Which of 9 crystals that contain tin has a bulk modulus of 150.3 GPa, within 4.0 GPa? I worked through them one at a time with PW91 calculations in VASP 6.6.1.

I collected the formation energy of the candidates from earlier calculations in this table:

```
candidate              formation energy (eV/atom)
GeSn4C3 (P-43m)                            0.7819
TiNiSn (half-Heusler)                     -0.5422
SnPbSe2 (P4/mmm)                          -0.5170
Si6GeSn (R3m)                              0.0844
SiSn2Pb (P-4m2)                            0.2188
SrCaSn2O6 (Fm-3m)                         -2.2262
SrSn2PbO6 (Fm-3m)                         -1.8706
Si7Ge8Sn (P-4m2)                           0.0589
Si6SnPb (R3m)                              0.2404
```

Among crystals that contain tin, a higher formation energy has mostly gone with a lower bulk modulus in earlier results. I relied on that when picking candidates.

I started with Si6SnPb, which gives 64.8 GPa. The value is too low, so SrSn2PbO6 is tried next for its lower formation energy of -1.8706 eV/atom. It gives 150.7 GPa. So this is the crystal I was looking for.